The question is which share of Ba replaced by Sr brings the band gap of BaIF (P4/nmm) to 4.033 eV within 0.010 eV. I calculate this with PBE in Quantum ESPRESSO. My calculations cover 0, 25, 50, 75 and 100 % and nothing else.

The first run, at 75 %, gives 4.277 eV. As the value is too high and one run leaves the direction open, my second run is at 100 %, with 4.311 eV. I turn to the other side with 25 %, as the last step went the wrong way. This gives 4.194 eV. The direction was right, the step too small. At 0 %, further on, I get 4.040 eV. This falls within the tolerance, so I ended the search.